Calculations with PBEsol in the unnamed plane-wave code, done one candidate at a time, are used to find which of 13 crystals that contain titanium has a density of 5.66 g/cm³ within 0.30 g/cm³.

Below, the candidates appear with their mean atomic mass, which is known in advance.

```
candidate,mean atomic mass (u)
TiCo3Rh3Mo (P4mm),78.67
ZrTiN2 (P4/nmm),41.78
TiO2 (P2_1/c),26.62
TiCuIrW (P4mm),121.87
Mg2ZrTiO6 (P4/mcc),28.37
ZrTiPb2O6 (I4mm),64.95
Zr2TiN3 (I4/mmm),45.39
Ti2AlO5 (Cmcm),25.34
Ti3Ta3Al2C4 (P3m1),65.70
Ti3GaN2 (P6_3/mmc),40.22
TiNb2CN2 (Pm),45.62
ZrHf2TiO8 (I-4),52.01
TiSi2 (fluorite),34.68
```

In earlier results for crystals that contain titanium, crystals whose mean atomic mass is higher mostly had a higher density. The search follows this rule within the family.

TiCuIrW comes first. Its density is 14.19 g/cm³.

With the result too high, TiNb2CN2 is chosen for its lower mean atomic mass of 45.62 u. It returns 6.82 g/cm³.

A straight line through the last two results puts the target at a mean atomic mass of about 33.62 u. Of the remaining candidates, TiSi2 comes nearest (34.68 u) and gives 3.41 g/cm³.

The last two points, taken on a straight line, suggest a mean atomic mass of about 41.90 u. The best remaining match is ZrTiN2, with 41.78 u, and its result is 6.50 g/cm³.

From a linear estimate the target lies near a mean atomic mass of 39.85 u. Among the candidates left, Ti3GaN2 at 40.22 u is closest. It returns 5.79 g/cm³.

Ti3GaN2 meets the target with 5.79 g/cm³, after five runs.